## Adjusting biaxial strain in the (0001) plane to reach a set minimum direct gap for La4Y2O9 (R3)

Search over the biaxial strain in the (0001) plane for La4Y2O9 (R3), target minimum direct gap 3.97 eV, tolerance 0.01 eV. Method PBEsol, program Quantum ESPRESSO 7.5. Runs can be set up at -1, -0.5, 0, +0.5 and +1 %. Intermediate settings are not possible.

At 0 % the first run gives 4.05 eV. The value is above the target, and the direction is not yet known. Second run at +1 % gives 3.97 eV. That meets the target 3.97 eV within tolerance. Search stopped after two runs.